The band gap of crystals that contain antimony and the search for a target value

The question is which of 13 crystals that contain antimony reaches a band gap of 0.663 eV, with a tolerance of 0.040 eV. PBEsol+D3 calculations in GPAW test one candidate at a time. The calculations start from structures already relaxed with r2SCAN. The table gives the mean atomic mass, already known, for every candidate.

| candidate | structure | mean atomic mass (u) |
|---|---|---|
| AlGaIn4Sb6 | Cm | 107.2 |
| AlIn2B2Sb5 | C222_1 | 88.7 |
| Cs2NaSbCl6 | Fm-3m | 62.3 |
| LiMgSb | P6_3mc | 51.0 |
| Al3GaSbAs2P | Pm | 56.7 |
| B2SbAs | R3m | 54.6 |
| AlInSbAs | P3m1 | 84.6 |
| AlGa4Sb5 | Imm2 | 91.5 |
| Sr4Sb2O | I4/mmm | 87.1 |
| Al3GaSb3P | Pm | 68.4 |
| Al3SbAs2 | I-4m2 | 58.8 |
| CaCuSb | P6_3/mmc | 75.1 |
| Ga3SbP2 | P3m1 | 65.5 |

Earlier results for crystals that contain antimony show that those with a higher mean atomic mass mostly have a smaller band gap, and this guides the choice.

1. The first calculation, for AlGaIn4Sb6, gives 0.000 eV.
2. Too low, so the search moves to a lower mean atomic mass. AlIn2B2Sb5, at 88.7 u, gives 0.000 eV.
3. The value falls short, so the next candidate has a lower mean atomic mass: Al3GaSb3P (68.4 u), giving 0.378 eV.
4. By a straight line through the last two results, the target lies at a mean atomic mass of roughly 53.1 u. Next is B2SbAs (54.6 u), with a result of 0.657 eV.

Its result matches the target of 0.663 eV within the tolerance, and the search stops after four runs.